We look for the pressure at which Na3CuI4 (R-3m) has a minimum direct gap of 1.958 eV, within 0.005 eV. The runs use PBE in VASP 6.6.1. The search is limited to 0, 0.5, 1, 1.5 and 2 GPa. Runs at other settings are not possible.

We start at 0.5 GPa. The result is 1.827 eV. That is too low. We need a second point to see the trend and choose 0 GPa. The result is 1.756 eV. A straight line through the last two points gives about 1.42 GPa. The nearest available setting is 1.5 GPa. It yields 1.959 eV. That matches 1.958 eV within the tolerance, and the search is done.

The following table gives every run in sequence.

```json
[
  {"pressure (GPa)": 0.5, "minimum direct gap (eV)": 1.827},
  {"pressure (GPa)": 0, "minimum direct gap (eV)": 1.756},
  {"pressure (GPa)": 1.5, "minimum direct gap (eV)": 1.959}
]
```